## Finding the biaxial strain in the (0001) plane that gives Ta4VN5 (P-6m2) a chosen volume per atom

At which biaxial strain in the (0001) plane does the volume per atom of Ta4VN5 (P-6m2) come to 10.790 Å³, within 0.020 Å³? Calculations with MACE-MPA-0 in MACE answer this. Runs are available only at the following settings: -1.6, -0.8, 0, +0.8 and +1.6 %.

The first run, at 0 %, gives 10.528 Å³. At this point the value is too low. We know that stretching a crystal usually gives it more volume. Following that, the next choice is +0.8 %, and the result is 10.653 Å³. The last two runs, joined by a straight line, give an estimate of about +1.68 %. The next run therefore goes to +1.6 %, the nearest available setting, giving 10.781 Å³. This result is close enough to the target of 10.790 Å³, and the search stops after three runs.